Adjusting the pressure to set the volume per atom of Li2LaIn (Heusler)

For Li2LaIn (Heusler), we searched for the pressure yielding a volume per atom of 21.23 Å³ within 0.05 Å³, with each run calculated at the PBEsol level in Quantum ESPRESSO. Runs can be carried out only at 0, 0.5, 1 and 2 GPa, with no intermediate settings.

We began at 0 GPa, which yields 21.73 Å³.

With the current value too high, the choice of the next setting follows from the fact that pressure lowers the volume per atom. Accordingly, 0.5 GPa is calculated next and yields 21.48 Å³.

A straight line through the last two runs reaches the target at about 1.00 GPa. The nearest available setting is 1 GPa, which gives 21.24 Å³.

With this result inside the tolerance, the search stops, having taken three runs in total.